Determination of the biaxial strain in the (0001) plane that yields a prescribed mean nearest-neighbour distance in TaNbWC3 (P3m1)

The aim is a mean nearest-neighbour distance of 2.2068 Å for TaNbWC3 (P3m1), with a tolerance of 0.0009 Å. The required biaxial strain in the (0001) plane is located by a series of PET-OMat-S calculations in UPET 0.3.1. The settings considered here are restricted to -1.5, -1, -0.5 and 0 %.

Starting at -1 %, the calculation gives 2.1997 Å. It is known that stretching a crystal usually moves its atoms apart. With the current value too low, the calculation was therefore repeated at -0.5 %, which yielded 2.2041 Å.

From a straight line through the two most recent results, the target is expected at about -0.19 %. The run is made at 0 %, the nearest available setting, and gives 2.2086 Å. The results for -0.5 % and 0 % lie on either side of 2.2068 Å, and no other settings are available between them. Since both miss the tolerance, the search is concluded without success. The closer result, 2.2086 Å, belongs to 0 %, and a linear estimate places the target near -0.20 %.